### A screen of films that contain tin for a chosen surface energy

Among 13 films that contain tin, we look for a surface energy of 0.42 J/m² within 0.04 J/m². Candidates are run one after another with WC in SIESTA. Known values of the mean nearest-neighbour distance, taken from earlier calculations, are given for all candidates in the table.

```
candidate        crystal structure    film  mean nearest-neighbour distance (Å)
SnPbSeS(11-20)                 R3m  10.5 Å                               2.7239
GeSnTe2(110)                P4/mmm   9.2 Å                               2.9752
CuAuSn2(10-10)               P-3m1  14.7 Å                               2.6511
SnSiO4(010)                   Cmmm   6.4 Å                               1.8644
Sr2SnO4(110)                  Cmce  13.0 Å                               2.1592
CuSn4(110)                    Ccce  11.1 Å                               2.6837
Ag3Sn(0001)               P6_3/mmc   7.1 Å                               2.9567
CdSn2Te3(10-10)              P-3m1  15.5 Å                               2.9838
SnPbTeS(11-20)                 R3m   6.5 Å                               2.7613
MgSnN2(11-20)                P-6m2   3.7 Å                               2.1139
Sn2Sb2Se5(010)                  Cm   8.9 Å                               2.7787
ZnSnF6(10-10)                  R-3   7.6 Å                               1.9560
NiAuPdSn(11-20)               P3m1   4.0 Å                               2.5118
```

For films that contain tin, earlier results mostly pair a larger mean nearest-neighbour distance with a lower surface energy. Candidates are picked with this in mind.

We start with NiAuPdSn(11-20), which gives 1.24 J/m². Too high. Moving to a larger mean nearest-neighbour distance, we try CdSn2Te3(10-10) (2.9838 Å) and get 0.44 J/m². With this result, the crystal that was looked for is found after two runs.